A search among crystals that contain magnesium for a crystal with a given formation energy

Which of 10 crystals that contain magnesium has a formation energy of -1.09 eV/atom, within 0.09 eV/atom? We calculate the formation energy one candidate at a time with HSE06 in VASP 6.6.1.

For each candidate, the mean atomic mass is already available, as shown in the following table.

```
candidate,structure,mean atomic mass (u)
Mg5HgSe2S4,P3m1,51
MgZnSe2,Pmc2_1,62
MgPbP2,I-42d,73
Mg4ZnHgAs4,P3m1,66
Mg5TeSe4,I4/m,57
MgZrO3,R-3,33
MgSnPbSe3,P3m1,98
MgScNO,P4/mmm,25
MgGeBi2,I-42d,129
Mg2ZnAs2,P3m1,53
```

Since earlier results for crystals that contain magnesium show a higher mean atomic mass mostly accompanying a higher formation energy, the search among them relied on this tendency. The first candidate is Mg5HgSe2S4, whose formation energy comes out as -1.29 eV/atom. To raise the result, we choose a crystal with a higher mean atomic mass, Mg5TeSe4 at 57 u, which gives -1.29 eV/atom. The result is below the target, so Mg4ZnHgAs4, with a higher mean atomic mass of 66 u, is calculated next and gives -0.50 eV/atom. The straight line through the last two points reaches the target at a mean atomic mass near 59 u, and MgZnSe2, whose mean atomic mass of 62 u is closest among those left, yields -1.13 eV/atom. This crystal therefore meets the target of -1.09 eV/atom, which completes the search after four runs.